This search looks for the biaxial strain in the (0001) plane at which the in-plane stress of K3Cu3As2 (R-3m) equals 0.6 GPa within 0.1 GPa. Each run is an r2SCAN calculation in VASP 6.6.1. Calculations can be run at -3, -1.5, +1.5 and +3 %, but not at values in between or beyond these.

My first run is at -1.5 % and gives -0.7 GPa.

So far the result has been too low. More stretching needs more tensile stress, which is why I chose +3 % for the next run. The result was 1.2 GPa.

The straight line through the last two results crosses the target at about +1.6 %. At the nearest setting, +1.5 %, I get 0.6 GPa.

The value is within the tolerance, which completes the search in three runs.

All runs described so far are summarized below, listed in the order they were made.

| strain (%) | in-plane stress (GPa) |
|---|---|
| -1.5 | -0.7 |
| 3 | 1.2 |
| 1.5 | 0.6 |